The question here is at which biaxial strain in the (0001) plane the volume per atom of Sr3CoIrO6 (R-3c) comes to 14.42 Å³, to within 0.04 Å³. Calculations with CHGNet 0.3.0 in the chgnet package are used to find it. Only the following settings can be computed: 0, +1.5, +3 and +4.5 %.

We begin at 0 %, which gives 13.90 Å³.

We know that stretching a crystal usually gives it more volume. With the current value too low, this points to +3 % as the next setting, and the run there gives 14.40 Å³. Since this falls within the tolerance, the search ends after two runs.